The aim is to find the biaxial strain in the (0001) plane at which CaMg2As2 (P-3m1) has a minimum direct gap of 1.41 eV, to within 0.02 eV. I use PBEsol in Quantum ESPRESSO. I can run calculations only at the following settings: -0.75, 0, +0.75 and +1.5 %.

I start at 0 % and obtain 1.58 eV. Too high so far. I probe −0.75 % to see which way the value moves, and obtain 1.67 eV. From a straight line through the last two points, the target lies at roughly +1.42 %. I use +1.5 % and get 1.37 eV. The results at 0 % and +1.5 % bracket the target. I try +0.75 % in between and get 1.47 eV. I stop here without a hit. The target, 1.41 eV, falls between the results for the adjacent settings +0.75 % and +1.5 %, and neither result is close enough. I record +1.5 % as the closest, with 1.37 eV, and a linear estimate of about +1.20 % for the point where 1.41 eV would be reached.